Goal: find, among 11 crystals of space group Pmm2, one with a minimum direct gap of 0.46 eV (±0.04 eV). Each candidate is calculated in turn with LDA in CP2K 2026.2.

Each candidate's volume per atom, from earlier calculations:

```
candidate   volume per atom (Å³)
Si7Ge                      19.82
AlGa3SbAs3                 23.63
Zn4TeSe3                   23.13
ZnCdTeSe                   27.35
Ga6AsP5                    20.10
CdPbSeS                    30.25
Al2GaBSb4                  25.29
MgCdSnO3                   16.65
B4PN3                      10.32
Al2GaBP4                   17.57
ZnSn3O4                    16.65
```

For crystals of space group Pmm2, previous calculations show volume per atom and minimum direct gap mostly moving in opposite directions: a larger volume per atom, a smaller minimum direct gap. The choice follows from that. Starting with B4PN3: 1.19 eV. Too high. A larger volume per atom should help, so Si7Ge (19.82 Å³) comes next and yields 0.62 eV. By a linear estimate the target needs a volume per atom of about 22.49 Å³. I ran Zn4TeSe3 (23.13 Å³), the nearest remaining, and got 0.91 eV. Zn4TeSe3 breaks the rule of thumb and moves away from the target. The volume per atom isn't everything. Since the value is too high, the next candidate is ZnCdTeSe, whose volume per atom is larger (27.35 Å³). Result: 0.48 eV. So this one matches 0.46 eV, and the search ends here.